# Which of the crystals that contain oxygen has the wanted mean nearest-neighbour distance

The task is to find, among 11 crystals that contain oxygen, one whose mean nearest-neighbour distance is 2.65 Å, within 0.03 Å. I calculate candidates one by one with rev-vdW-DF2 in VASP 6.6.1. Here is the known mean atomic mass of every candidate.

| candidate | structure | mean atomic mass (u) |
|---|---|---|
| Mg3GeO4 | C2/m | 26.19 |
| Sn4Te2Se3S2O | Pm | 87.26 |
| Ge2Bi2O5 | P-3m1 | 71.47 |
| CdCuO2 | P4/nmm | 51.99 |
| MoPbO3 | cubic perovskite | 70.23 |
| Ga2SeSO | P-6m2 | 53.30 |
| LaPbO | P4/nmm | 120.70 |
| Mn2GePbO6 | P4mm | 48.57 |
| CdSn3O4 | P4mm | 66.57 |
| Si3SnO6 | R-3 | 29.90 |
| VClO | P2/c | 34.13 |

Among crystals that contain oxygen, a higher mean atomic mass mostly goes with a larger mean nearest-neighbour distance, according to earlier results. That guides which candidate I try.

The first candidate is Mg3GeO4, with a mean nearest-neighbour distance of 1.95 Å.

Too low, so I move to a higher mean atomic mass. LaPbO has 120.70 u and comes out at 2.67 Å.

This meets the target 2.65 Å within the tolerance, and the search ends with this crystal.